## GeSiC2 (P-4m2): reaching a set density by adjusting biaxial strain in the (100) plane

This part concerns GeSiC2 (P-4m2). Using PBEsol calculations in Quantum ESPRESSO 7.5, I search for the biaxial strain in the (100) plane at which its density is 4.60 g/cm³, give or take 0.02 g/cm³. My runs are restricted to -2, -1, 0, +1 and +2 %.

I started at -1 %, which gives 4.75 g/cm³. The value so far was too high. Since stretching a crystal usually lowers its density, I moved to 0 %, on the side this points to, and obtained 4.67 g/cm³. From a straight line through the two most recent points, the target should be near +0.9 %. Running at +1 %, the closest available setting, gives 4.60 g/cm³. This result lies within the tolerance, and I ended the search at this point.

The runs described in this report are summarised below in the order they were made.

\begin{tabular}{lr}
\hline
strain (\%) & density (g/cm³) \\
\hline
-1 & 4.75 \\
0 & 4.67 \\
1 & 4.60 \\
\hline
\end{tabular}